Solution sheet: minimum direct gap of films with (110) faces that contain nitrogen

Task: among 9 films with (110) faces that contain nitrogen, find one with a minimum direct gap of 2.56 eV, within 0.09 eV. Each candidate is calculated in turn with PBEsol in VASP.

Each candidate has a known mean nearest-neighbour distance from earlier calculations. See the table.

```
candidate      crystal structure                     film  mean nearest-neighbour distance (Å)
YN(110)                rock salt                    6.9 Å                               2.2195
Sc3Al2N5(110)             I4/mmm                    6.5 Å                               2.0612
YScN2(110)                P4/mmm                    4.7 Å                               2.1770
AlIn2N3(110)                   –  11 Å, Al at the surface                               2.0081
In2PN(110)                     –    8 Å, N at the surface                               2.2578
AlN(110)             zinc blende                    7.7 Å                               1.8426
Al5In2N7(110)                  –  11 Å, In at the surface                               1.9081
MgSiN2(110)                I-42d                    9.8 Å                               1.7992
ScAlGaN3(110)               I4mm                    8.6 Å                               2.0319
```

Earlier results for films with (110) faces that contain nitrogen show that a larger mean nearest-neighbour distance mostly goes with a smaller minimum direct gap. We use this to choose.

The calculation for In2PN(110) comes first. It gives a minimum direct gap of 0.32 eV.

The result is below the target. We pick a crystal with a smaller mean nearest-neighbour distance. This is AlN(110), at 1.8426 Å. It gives 2.62 eV.

This is the crystal we were looking for.